Locating a required formation energy among crystals of four elements

Calculations with PBE in Quantum ESPRESSO 7.5 are used to find which of 12 crystals of four elements has a formation energy of -1.356 eV/atom to within 0.090 eV/atom, treating one candidate at a time. The mean nearest-neighbour distance of each candidate is known from earlier calculations and is listed below.

| candidate | mean nearest-neighbour distance (Å) |
|---|---|
| Sn4Bi3SbO14 (R-3m) | 2.1499 |
| Zn2Cd2TeSe3 (Pmm2) | 2.5703 |
| CsWN2F (P4/mmm) | 2.2373 |
| Mn2Al2GaSi (P4mm) | 2.4963 |
| YSc3AlN5 (R3m) | 2.2394 |
| GaIn4Sb3P2 (R3m) | 2.6522 |
| NaLaSbI (P4/mmm) | 3.2425 |
| NaLiNb2O6 (R3) | 1.9729 |
| Ca2TaAlO6 (P4/mmm) | 2.0495 |
| MgAg2SiO4 (P-3m1) | 1.9755 |
| CoIrRuSi6 (P3m1) | 2.3700 |
| MnFeS2O8 (C2/m) | 1.5888 |

In earlier results for crystals of four elements, the formation energies and mean nearest-neighbour distances mostly rise together: a larger mean nearest-neighbour distance goes with a higher formation energy. The search draws on this.

The first calculation concerns Zn2Cd2TeSe3. Its formation energy comes out at -0.587 eV/atom. As the value is too high, a candidate with a smaller mean nearest-neighbour distance is selected, namely CsWN2F, with 2.2373 Å. Its result is -0.557 eV/atom. The result for CsWN2F departs from the expected trend and lies further from the target. This indicates that the mean nearest-neighbour distance alone does not govern the outcome. The search proceeds nonetheless. Because the result lies above the target, the choice falls on a crystal with a smaller mean nearest-neighbour distance, namely NaLiNb2O6 (1.9729 Å). The calculated value is -2.538 eV/atom. A straight line through the last two results puts the target at a mean nearest-neighbour distance of about 2.1307 Å. Of the remaining candidates, Sn4Bi3SbO14 comes closest (2.1499 Å), and it gives -1.380 eV/atom. This lies within the tolerance, and the crystal is accordingly the one being looked for.